The task here is to find the pressure at which the minimum optical phonon frequency of CO2 (rutile) comes to 127 cm⁻¹, within 2 cm⁻¹. We answer it by calculation with rVV10 in the unnamed code. Only a discrete set of settings can be examined here, namely 0, 1, 2 and 4 GPa.

The first run, at 0 GPa, gives 101 cm⁻¹. Because the opening run used a setting at the end of the range and fell short, every remaining candidate lies on a single side of it. We take 1 GPa next and obtain 116 cm⁻¹. The last two runs, joined by a straight line, point to roughly 1.7 GPa. At 2 GPa, the nearest available setting, the result is 127 cm⁻¹. This lies within the tolerance of the target, so the search ends after three runs.